**Finding the biaxial strain in the (0001) plane that gives Cd2TeSe (P3m1) a desired mean nearest-neighbour distance**

For Cd2TeSe (P3m1), we searched for the biaxial strain in the (0001) plane that brings the mean nearest-neighbour distance to 2.7054 Å, allowing a deviation of 0.0010 Å, using PBE+D3(BJ) as implemented in CP2K. Runs are available at 0, +0.8, +1.6 and +2.4 % and at no other settings.

The first run, at +2.4 %, gives 2.7194 Å. The value so far is too high. Since stretching a crystal usually moves its atoms apart, the next run moved to +0.8 %, which gave 2.7052 Å. This is within the tolerance of the target value, so the search ends here after two runs. An interpolation between the runs places a value of exactly 2.7054 Å at roughly +0.823 %.